For YAs (rock salt), we seek the biaxial strain in the (001) plane at which the density equals 5.82 g/cm³ within 0.03 g/cm³, using optB86b-vdW calculations in VASP 6.6.1. For reference, the available settings are -4.5, -3, -1.5 and 0 %, and no others.

Starting at −1.5 %, the calculation gives 5.76 g/cm³. A value that is too low calls for a change of setting, and stretching a crystal usually lowers its density. The next choice is −3 %, with a result of 5.91 g/cm³. Neither −3 % nor −1.5 % gives a result within the tolerance, although the target of 5.82 g/cm³ lies between them and they are neighbours. The closer of the two is −1.5 %, at 5.76 g/cm³. Linear interpolation puts the target at about −2.1 %.